For Ga3Cu2 (P-3m1), the task is to tune the strain along [0001] under uniaxial stress until the mean nearest-neighbour distance is 2.499 Å to within 0.002 Å. The calculations were done with AM05 in VASP 6.6.1. The calculations can only be done at 0, +0.75, +1.5 and +2.25 %. Any answer has to come from that set.

The first setting tried is +0.75 %, which gives 2.478 Å.

The value so far is too low. Since stretching a crystal usually moves its atoms apart, the next setting to try is +2.25 %, which gave 2.498 Å.

That sits within the tolerance of the target, so no further runs are needed. Total: two runs.